We seek, among 14 indium-doped crystals, a crystal with a change in volume per atom of 2.46 % to within 0.20 %. Each candidate is calculated in turn with PBEsol, using the unnamed code.

The table below gives the distance to the site's neighbours of every candidate, taken from earlier calculations.

| candidate | crystal structure | defect | mean distance to neighbours (Å) |
|---|---|---|---|
| Cd2Sn2Sb3P | C2 | In-doped, cell of 32 atoms | 2.74 |
| ZnCdSn2O6 | R3 | In-doped, cell of 40 atoms | 2.18 |
| LaAlO3 | R-3c | In-doped, cell of 40 atoms | 2.09 |
| SiGe7 | P3m1 | In-doped, cell of 72 atoms | 2.54 |
| Mg2CdHgTe4 | P3m1 | In-doped, cell of 32 atoms | 2.89 |
| Si3C | Pm | In-doped, cell of 24 atoms | 2.26 |
| Zn3N2 | Ia-3 | In-doped, cell of 40 atoms | 2.19 |
| PbTiO3 | P4mm | In-doped, cell of 30 atoms | 2.56 |
| TaC | rock salt | In-doped, cell of 54 atoms | 2.28 |
| AlCuHg2S4 | I-4 | In-doped, cell of 40 atoms | 2.53 |
| MgZnGeSnO6 | R3 | In-doped, cell of 40 atoms | 2.10 |
| Mg3BN3 | P6_3/mmc | In-doped, cell of 56 atoms | 1.92 |
| BaHfN2 | P4/nmm | In-doped, cell of 32 atoms | 2.26 |
| ZnSnTeSe | R3m | In-doped, cell of 28 atoms | 2.94 |

Earlier results for indium-doped crystals show that those with a larger distance to the site's neighbours mostly have a smaller change in volume per atom. This guides the choice among the candidates.

1. Taking In-doped SiGe7 as the first candidate, we obtain a change in volume per atom of 0.59 %.
2. This is too low, so a crystal with a smaller distance to the site's neighbours comes next: In-doped Zn3N2, whose distance to the site's neighbours is 2.19 Å. It gives 2.33 %.

The value lies within the tolerance, so this is the crystal the search was meant to find.